The question is which of 12 films that contain nitrogen has an ionisation energy of 6.68 eV, within 0.10 eV. The ionisation energy is calculated for one candidate at a time with optB88-vdW in SIESTA. Prior to these calculations, the geometries were relaxed using another method, PBE.

Values of band gap known from earlier calculations are listed below for each candidate:

```
candidate,crystal structure,film,band gap (eV)
Si2CN4(100),Aea2,11.1 Å,3.680
MgHfN2(110),I-42d,6.9 Å,1.187
InN(10-10),wurtzite,9.3 Å,0.428
ScN(001),rock salt,4.5 Å,0.550
Sc3InN4(010),C2/m,8.1 Å,0.397
Ca3BN3(110),P4/mmm,12.6 Å,0.840
ScAlGaN3(010),Imm2,8.8 Å,1.963
AlGa2As2N(010),Imm2,7.7 Å,0.210
MgSiN2(010),Pna2_1,9.7 Å,2.978
GaN(10-10),wurtzite,5.6 Å,1.805
Y2ScInN4(010),Cm,8.4 Å,0.836
ZnSiN2(11-20),R3m,4.6 Å,1.016
```

Since earlier results for films that contain nitrogen show that a higher ionisation energy is mostly found together with a larger band gap, the candidates were chosen accordingly.

The first candidate is AlGa2As2N(010), for which an ionisation energy of 4.55 eV is obtained.

To bring the result up, ScAlGaN3(010) was tried, having a larger band gap of 1.963 eV. It gives 4.68 eV.

This is too low, so a crystal with a larger band gap is taken next: Si2CN4(100), with a band gap of 3.680 eV. It gives 6.73 eV.

The result lies within tolerance, so this is the crystal being searched for.